Calculations with SevenNet-l3i5 in SevenNet 0.13.0 were performed for one candidate at a time, in order to identify among 12 crystals that contain cobalt one whose longitudinal speed of sound is 3.4 km/s, within 0.2 km/s. The candidates are listed below together with their known mean atomic mass.

\begin{tabular}{lr}
\hline
candidate & mean atomic mass (u) \\
\hline
ZnCoTe2 (P-3m1) & 94.9 \\
MnCoB8 (P2/m) & 20.0 \\
CoHgAsBr (P3m1) & 103.6 \\
Co2NiCuSn4 (C2/m) & 89.4 \\
Ti3Co3Si2Ge (P-62m) & 49.9 \\
CoMo3 (Immm) & 86.7 \\
Zn2Fe3Co3C2 (P4mm) & 49.9 \\
Fe3Co2Pd5 (C2/m) & 81.8 \\
Zr3Co3Si2Ge (P-6) & 64.4 \\
Co2NiRh (P3m1) & 69.9 \\
Cr3FeCoMoB4 (Pm) & 41.0 \\
CoNi6Pd (P4/mmm) & 64.7 \\
\hline
\end{tabular}

Among crystals that contain cobalt, a higher mean atomic mass has been found in earlier results to go mostly with a lower longitudinal speed of sound, and the choice of candidates was guided accordingly.

For Ti3Co3Si2Ge, the first candidate, the calculation gave 6.2 km/s.

As the value exceeded the target, CoMo3, whose mean atomic mass is higher at 86.7 u, was calculated next and gave 5.5 km/s.

This result is too high, so a candidate with a higher mean atomic mass was taken next: CoHgAsBr, with a mean atomic mass of 103.6 u. It gave 2.3 km/s.

A straight line through the last two results places the target at a mean atomic mass of about 97.8 u. Of the remaining candidates, ZnCoTe2 comes nearest (94.9 u), and it gave 3.5 km/s.

Since the result corresponds to the target of 3.4 km/s, this crystal was taken as the one sought.